## A search through films with (110) faces for a given ionisation energy

This search aims to find which of 17 films with (110) faces reaches an ionisation energy of 8.79 eV, to within 0.20 eV. The calculations use r2SCAN+rVV10 in VASP, one crystal after another. The geometry of each crystal came from an earlier relaxation with PBE, a method other than the one used for the values here.

Each candidate's band gap has been calculated before, and those values are collected below.

| candidate | crystal structure | film | band gap (eV) |
|---|---|---|---|
| YScN2(110) | P4/mmm | 11.8 Å | 0.446 |
| ScN(110) | rock salt | 16.0 Å | 0.408 |
| SiO2(110) | C222_1 | 4.4 Å | 6.159 |
| MgO(110) | rock salt | 9.0 Å | 2.513 |
| GeSn(110) | zinc blende | 6.6 Å, H-capped | 1.102 |
| InN(110) | zinc blende | 14.3 Å | 0.402 |
| AlHO2(110) | Pnma | 6.9 Å | 3.725 |
| BP(110) | – | 11 Å, P at the surface | 0.504 |
| Sn(110) | diamond | 9.4 Å, H-capped | 0.619 |
| In2Se3(110) | Imm2 | 7.7 Å | 1.812 |
| AlAs(110) | zinc blende | 4.1 Å | 2.243 |
| B7As2P5(110) | – | 11 Å, As at the surface | 0.593 |
| Sn2H(110) | – | 9 Å, H-capped, H at the surface | 0.618 |
| RbKAu2(110) | Heusler | 8.7 Å | 1.052 |
| HfSnO4(110) | C2/m | 11.3 Å | 2.840 |
| Y2Sc2InN5(110) | I4/mmm | 4.7 Å | 0.615 |
| HfO2(110) | I4_1/amd | 7.1 Å | 3.844 |

Among films with (110) faces, the band gap and the ionisation energy tend to rise together in earlier results, so a larger band gap points to a higher ionisation energy. This helps decide where to look.

The search starts with MgO(110), which gives 4.92 eV.

Since the value is below the target, the search moves to a crystal with a larger band gap, namely SiO2(110) (6.159 eV), which gives 8.74 eV.

This result is close enough to the target of 8.79 eV, which makes this crystal the one sought.